The task is to find the thickness of a film with (111) faces at which Cu2O (Pn-3m) has an ionisation energy of 5.24 eV, within 0.02 eV, using PBE in GPAW 26.7.0. The choice is limited to 5, 7.5, 10 and 12.5 Å, since runs are possible only there.

At 10 Å, the first run gives 4.85 eV. Too low, but a single run gives no direction. A second run at 7.5 Å gives 4.87 eV. The last step went the right way but not far enough, so the next run is at 5 Å. It gives 5.24 eV. The result is within the tolerance, and no further run is needed.

All runs described above are collected here in order.

```
thickness (Å),ionisation energy (eV)
10,4.85
7.5,4.87
5,5.24
```